Using r2SCAN in VASP, we calculate the density of TiIrSi2 (P2_1/m) at several values of the biaxial strain in the (001) plane until it reaches 8.53 g/cm³, within 0.01 g/cm³. Here the available settings are -1, 0, +1 and +2 %, and results exist for no others.

Starting at -1 %, the result is 8.75 g/cm³. As the value we have is too high, we use the fact that stretching a crystal usually lowers its density to decide where to go next. This points to +1 %, for which the calculation gives 8.61 g/cm³. Taking the last two runs as points on a straight line puts the target at roughly +2.1 %. Running at +2 %, as near to that as the settings allow, gives 8.53 g/cm³. Since this lies within the tolerance of the target value, we stop here, having made three runs in total.